Which of 16 crystals that contain nitrogen had a mean nearest-neighbour distance of 2.2630 Å, within 0.0200 Å? To find out, we calculated the mean nearest-neighbour distance of one candidate at a time, using PET-OMat-S in UPET. Before starting, we collected the known mean atomic mass of each candidate in a table.

<table>
<tr><th>candidate</th><th>mean atomic mass (u)</th></tr>
<tr><td>Ga2PN (P3m1)</td><td>46.11</td></tr>
<tr><td>Hf5NbN6 (C2/m)</td><td>89.12</td></tr>
<tr><td>Al2GaAsN2 (P3m1)</td><td>37.77</td></tr>
<tr><td>TiNb3N4 (R-3m)</td><td>47.83</td></tr>
<tr><td>Y3InN4 (Pm-3m)</td><td>54.70</td></tr>
<tr><td>ScIn4BAs5N (P3m1)</td><td>75.31</td></tr>
<tr><td>Ti2PbCN2 (P3m1)</td><td>57.16</td></tr>
<tr><td>HfTiCrN3 (P3m1)</td><td>53.40</td></tr>
<tr><td>Ga3InSbN3 (Pmm2)</td><td>60.97</td></tr>
<tr><td>Ti4CN3 (Cmmm)</td><td>30.69</td></tr>
<tr><td>ZrHf3C2N2 (C2/m)</td><td>84.84</td></tr>
<tr><td>Ba3SbN (P6_3/mmc)</td><td>109.55</td></tr>
<tr><td>YInBN3 (I4mm)</td><td>42.76</td></tr>
<tr><td>Hf5C2N3 (I4/mmm)</td><td>95.85</td></tr>
<tr><td>Zr2HfN3 (Cmmm)</td><td>67.16</td></tr>
<tr><td>Sc4AlGaN6 (Cmmm)</td><td>30.05</td></tr>
</table>

We used a trend seen in earlier results for crystals that contain nitrogen: those with a higher mean atomic mass mostly had a larger mean nearest-neighbour distance. This guided which candidate we picked.

Our first calculation was for Ba3SbN, which gave 2.9372 Å. Too high. We moved to a crystal with a lower mean atomic mass and chose TiNb3N4, at 47.83 u. Its result was 2.1892 Å. We drew a straight line through the last two results. It reached the target at a mean atomic mass of about 53.92 u, so we took HfTiCrN3, the closest remaining candidate at 53.40 u. It gave 2.1295 Å. The calculation for HfTiCrN3 moved away from the target. This went against the rule of thumb, so the mean atomic mass did not tell the whole story. The search continued. We were below the target. Following the rule of thumb, we tried Ga3InSbN3, whose mean atomic mass of 60.97 u is higher. The result was 2.1346 Å. The result was below the target. We therefore picked ScIn4BAs5N, with a higher mean atomic mass of 75.31 u, and got 2.3921 Å. Using a linear estimate from the last two results, we expected the target at a mean atomic mass of about 68.12 u. Among the remaining candidates, Zr2HfN3 was nearest, at 67.16 u. It gave 2.2717 Å. The value lay within the tolerance, so this crystal was the one, and the search was complete after six runs.